This search looked for the biaxial strain in the (0001) plane that gave TiSiC2 (R3m) a minimum direct gap of 1.39 eV, within 0.01 eV. The minimum direct gap was calculated with WC, using Quantum ESPRESSO 7.5. Because runs were possible at -1, 0, +1 and +2 % only, the search was restricted to this set of settings.

The first setting tried was 0 %, and the result was 1.36 eV. The value was below the target. Since one run could not show the direction, a second run was made at -1 %, which gave 1.33 eV. A straight line through the last two runs reached the target at about +1.0 %. The nearest available setting was +1 %, which gave 1.39 eV. This met the target of 1.39 eV within the tolerance, so the search was complete.